Screening crystals that contain mercury for a target mean nearest-neighbour distance

This search covers 11 crystals that contain mercury. The target is a mean nearest-neighbour distance of 2.5259 Å, within 0.0100 Å. r2SCAN calculations in VASP 6.6.1 are run for one candidate at a time. Below, the candidates are listed with their known mean atomic mass.

| candidate | mean atomic mass (u) |
|---|---|
| Zn5HgTe6 (Cm) | 107.76 |
| Mg3Hg2Te5 (I-4m2) | 111.21 |
| MgHgTe2 (Fd-3m) | 120.02 |
| Cd3HgTeSe3 (P3m1) | 112.79 |
| Zn7HgTe8 (Pm) | 104.94 |
| ZnCdHg2Se2S2 (Pmm2) | 100.13 |
| MgCd2Hg3S6 (P3m1) | 86.94 |
| NiHg (P4/mmm) | 129.64 |
| CuAgHgPbS4 (I-4) | 88.43 |
| MgCd6Hg5Te6S6 (P31m) | 110.82 |
| Hg6Sb3As (R-3m) | 164.37 |

Earlier results indicate a rule for crystals that contain mercury. Those with a higher mean atomic mass mostly show a larger mean nearest-neighbour distance. The search relies on this rule.

Candidate one is Mg3Hg2Te5. Its calculated mean nearest-neighbour distance is 2.8103 Å. This is too high. A crystal with a lower mean atomic mass is next: MgCd2Hg3S6, with 86.94 u. It gives 2.5296 Å. This is the crystal that was looked for. No further candidates need to be checked.